### Which thickness of a film with (010) faces gives MgZn3SeS3 (Cm) the wanted band gap

The band gap of MgZn3SeS3 (Cm) was to be brought to 2.905 eV, within 0.030 eV, by choosing the thickness of a film with (010) faces. Each run used PBE+D3 in SIESTA 5.4.2. Structure relaxation had been done earlier with PBEsol. Runs were possible only at 3.9, 5.8, 7.8 and 9.7 Å.

At 5.8 Å, the first run gave 3.084 eV. One run above the target left the direction open, so the next was made at 9.7 Å. It gave 2.897 eV. The result fell inside the tolerance, so no further runs were made. The search took two runs.